### Looking through crystals of four elements for a suitable band gap

Using CP2K 2026.2 with PBE, the band gap is calculated for one candidate at a time, to find which of 13 crystals of four elements has a value of 1.38 eV, within 0.10 eV. For each candidate, the mean nearest-neighbour distance has been calculated before, and the values are given in the table below.

```
candidate    structure  mean nearest-neighbour distance (Å)
HfSi2GeO8         C2/m                               1.8431
Li2MgSiGe2         R3m                               2.5767
Ta2CoCuSn2        P3m1                               2.6376
Al3Ga2As2P3         Cm                               2.4044
NiH4Cl2O2         C2/m                               1.3895
MgZnCdO3            Cm                               2.0407
Nb2W2Si7Ge          Pm                               2.6459
Hf2TiPb3O9      P4/mmm                               2.1873
ZrHf2TiN4         Cmmm                               2.2137
Al2In5As3P4        R3m                               2.5449
Ba4Zr3TaO12      Im-3m                               2.2552
Ga2In2Sb3P        Amm2                               2.6371
Sr2TaBiO6         I4/m                               2.1569
```

For crystals of four elements, previous calculations suggest that a larger mean nearest-neighbour distance usually goes together with a smaller value of the band gap. The search made use of this trend.

The search starts with Ta2CoCuSn2, which gives 0.00 eV.

The value is too low. The next choice is therefore Sr2TaBiO6, which has a smaller mean nearest-neighbour distance of 2.1569 Å, and its result is 2.77 eV.

A linear estimate points to a mean nearest-neighbour distance of about 2.3981 Å. Among the remaining crystals, Al3Ga2As2P3 is closest (2.4044 Å). For it, 1.44 eV is found.

This matches the target of 1.38 eV within the tolerance, so the search among the crystals ends here.